Search over pressure for a target lattice parameter a of Si8SnC (R3m)

Which pressure gives Si8SnC (R3m) a lattice parameter a of 3.72 Å, to within 0.01 Å? This is determined by calculations with LDA in CP2K 2026.2. The available settings are 0, 3, 6 and 9 GPa, and runs at any other setting are not possible.

The search begins at 0 GPa, which gives 3.74 Å. Pressure usually shortens the lattice parameters. With the value too high, 6 GPa is the next setting, and it yields 3.65 Å.

The target is bracketed by 0 GPa and 6 GPa. Running at 3 GPa, in between, gives 3.69 Å. Result: no setting within tolerance. Best available is 0 GPa at 3.74 Å. The target of 3.72 Å falls between 0 GPa and 3 GPa, and a linear fit between them gives about 1.2 GPa.